The aim is to find the biaxial strain in the (001) plane at which In2AsN (Pmn2_1) has a mean nearest-neighbour distance of 2.323 Å, to within 0.001 Å. Each trial setting is calculated with PW91 using VASP 6.6.1. Runs are available at 0, +1.2, +2.4 and +3.6 % and at no other settings.

Starting at 0 %, we get a result of 2.313 Å.

The value obtained so far is too low. Since stretching a crystal usually moves its atoms apart, the next run uses +1.2 %, which gives 2.323 Å.

With this result inside the tolerance, we stop after two runs.